We look for a crystal with an effective electron mass of 3.31 mₑ, give or take 0.10 mₑ, among 9 crystals that contain silicon. Each candidate is calculated in turn with LDA+U in SIESTA. We took the structures as relaxed with r2SCAN and did not relax them again. The table below gives the band gap for each candidate, taken from earlier calculations.

| candidate | structure | band gap (eV) |
|---|---|---|
| SnSiO4 | I-4 | 3.4 |
| SiO2 | P6_3/mmc | 6.0 |
| SiGeO4 | I-4 | 4.9 |
| TiSiO4 | F-43m | 4.2 |
| TiSi2GeO8 | P-1 | 1.9 |
| ZrSi2GeO8 | P-1 | 2.4 |
| HfSi2GeO8 | P-1 | 2.6 |
| Si2GeSnO8 | P-1 | 2.4 |
| SiGe3O8 | C2/m | 2.1 |

Earlier results suggest a useful rule for crystals that contain silicon: those with a larger band gap mostly have a larger effective electron mass. The search followed this rule.

Our first candidate, ZrSi2GeO8, gives an effective electron mass of 0.58 mₑ.

Since the value is too low, the next choice is SiGeO4, with a larger band gap of 4.9 eV. Its result is 1.14 mₑ.

The last result falls short, so we go to SiO2, where the band gap is larger (6.0 eV). The calculation gives 3.32 mₑ.

Since this crystal meets the target, we stop here.